### Screening of crystals of space group R3m for a chosen minimum direct gap

The question here is which of 13 crystals of space group R3m has a minimum direct gap of 2.86 eV, within 0.10 eV. I calculated the minimum direct gap for one candidate at a time with optB88-vdW in SIESTA 5.4.2. I took the structures from an earlier relaxation with PBEsol. The mean atomic mass of each candidate is already known and is listed below.

| candidate | mean atomic mass (u) |
|---|---|
| Ge2SiN4 | 33 |
| AlIn3N4 | 53 |
| AlGa4As4P | 64 |
| SiC | 20 |
| TlBiTeSe | 155 |
| LiInH2F2 | 27 |
| ZnSiN2 | 30 |
| Zn3CdO4 | 47 |
| Cd5Te4Se | 115 |
| Ga4As3P | 67 |
| ScAlMgO4 | 23 |
| GeTe | 100 |
| Al4As3P | 45 |

Among crystals of space group R3m, a higher mean atomic mass has mostly gone with a smaller minimum direct gap in earlier results. This guided the choice of candidates. A first calculation for Al4As3P gave 2.24 eV. To bring the value up, I chose LiInH2F2, whose mean atomic mass is lower at 27 u. Its result was 2.83 eV. With this result inside the tolerance, this crystal is the one sought, found after two runs.